For Ag (bcc), the pressure is sought at which the density equals 9.84 g/cm³ within 0.05 g/cm³. All runs use MACE-MPA-0 in MACE. Of all possible settings, only 0, 2.5, 5, 7.5 and 10 GPa are covered by calculations.

A first calculation at 5 GPa returns 10.35 g/cm³. At this point the value is too high. From physics, pressure raises the density, so 0 GPa comes next, with a result of 9.81 g/cm³. With that, the result lies within the tolerance, and the search stops after two runs.